**On the share of Hf replaced by Li required for a given density of states near the Fermi level of HfN (rock salt)**

The aim was a density of states near the Fermi level of 0.292 states/eV per atom for HfN (rock salt), to within 0.006 states/eV per atom, by adjusting the share of Hf replaced by Li. The calculations used r2SCAN in VASP 6.6.1. The available settings are limited to 0, 6.25, 12.5 and 25 %, so the answer has to be taken from among these.

At 6.25 %, the calculation gives 0.276 states/eV per atom. The value is below the target. Since one point does not indicate the direction, I tried 12.5 % next, which gave 0.205 states/eV per atom. That moved away from the target. Going in the opposite direction, to 0 %, gave 0.290 states/eV per atom. This meets the target within the tolerance. The search is complete after three runs.